In2Ru (P4/mmm): adjusting the share of In replaced by Pb to set the density of states near the Fermi level

The question is at which share of In replaced by Pb the density of states near the Fermi level of In2Ru (P4/mmm) reaches 0.73 states/eV per atom, within 0.02 states/eV per atom. I answered it with HSE06 calculations in the unnamed code. We can run the calculations at 0, 25, 50, 75 and 100 % and at no other setting.

Starting at 50 %, the result is 0.55 states/eV per atom. Too low, and one result says nothing about the direction. The next run, at 0 %, gives 0.34 states/eV per atom. A straight line through the last two runs reaches the target at about 93 %. The nearest available setting is 100 %, which gives 0.74 states/eV per atom. That result is within the tolerance of the target, which ends the search.